Among 15 gallium-doped crystals, one with a substitution energy of 0.597 eV to within 0.070 eV is sought. Each candidate in turn is calculated with LDA in GPAW 26.7.0. Earlier calculations give the change in volume per atom of each candidate, as listed below.

```
candidate	crystal structure	defect	change in volume (%)
LiCd	Fd-3m	Ga-doped, cell of 32 atoms	0.116
Y2Ti2SiGe	P4mm	Ga-doped, cell of 24 atoms	0.263
Si2Ge	P3m1	Ga-doped, cell of 24 atoms	0.535
InMo3Se3	P6_3/m	Ga-doped, cell of 28 atoms	-1.722
Si7Ge3	R3m	Ga-doped, cell of 30 atoms	0.415
SiGe9	R3m	Ga-doped, cell of 30 atoms	0.023
Ge6SnPb	P3m1	Ga-doped, cell of 32 atoms	-0.343
Si4Ge5Sn	I-4	Ga-doped, cell of 30 atoms	0.470
SiC	R-3m	Ga-doped, cell of 28 atoms	0.983
BaAl4	I4/mmm	Ga-doped, +1.5% biaxial strain in the (001) plane, cell of 25 atoms	-0.337
ZnCdSeS	P3m1	Ga-doped, cell of 36 atoms	0.007
MgZn2S3	P3m1	Ga-doped, +1% biaxial strain in the (0001) plane, cell of 24 atoms	0.736
Si3Ge3Sn2	P3m1	Ga-doped, cell of 32 atoms	0.052
Ge	Ia-3	Ga-doped, cell of 32 atoms	-0.316
SiGe	Cm	Ga-doped, cell of 36 atoms	0.357
```

Among gallium-doped crystals, a larger change in volume per atom has mostly gone together with a higher substitution energy in earlier results, and the choice of candidates follows this trend.

The calculation for the first candidate, Ga-doped BaAl4, yields -0.359 eV. Too low a result calls for a larger change in volume per atom. The choice falls on Ga-doped MgZn2S3, whose change in volume per atom is 0.736 %, and it gives 1.468 eV. A linear estimate from the last two results places the target near a change in volume per atom of 0.224 %. The closest remaining candidate is Ga-doped Y2Ti2SiGe, at 0.263 %, which yields 1.052 eV. A straight line through the last two results suggests a change in volume per atom near -0.254 %. Ga-doped Ge, at -0.316 %, is the nearest remaining candidate and yields -0.071 eV. The last two results, joined by a straight line, point to a change in volume per atom of about 0.028 %. The next candidate is Ga-doped SiGe9, whose change in volume per atom of 0.023 % comes closest, and it gives 0.149 eV. The value falls short of the target, so the search moves to a larger change in volume per atom, taking Ga-doped LiCd (0.116 %). Its result is 0.322 eV. Across six runs, the search narrowed the change in volume per atom of the wanted crystal to the interval from 0.116 % to 0.263 %, as the results and the guiding rule require. The candidate list holds no untried crystal in that interval, and the search ends without a result. The closest value obtained was that of Ga-doped LiCd, 0.322 eV.